### Choice of biaxial strain in the (001) plane for a target volume per atom in Ga2TeS2 (I4_1md)

The question is which biaxial strain in the (001) plane gives Ga2TeS2 (I4_1md) a volume per atom of 25.732 Å³, allowing a deviation of 0.040 Å³. I answer it with VASP, at the PBEsol level. I can only run calculations at the following settings: 0, +0.8, +1.6 and +2.4 %.

The first run, at 0 %, gives 25.120 Å³. So far the result is too low. It is known that stretching a crystal usually gives it more volume. This points me to +0.8 %, and that run gives 25.412 Å³.

From the last two runs, a straight line points to about +1.68 %. At +1.6 %, the nearest available setting, the result is 25.718 Å³. This is within the tolerance, so I stop here.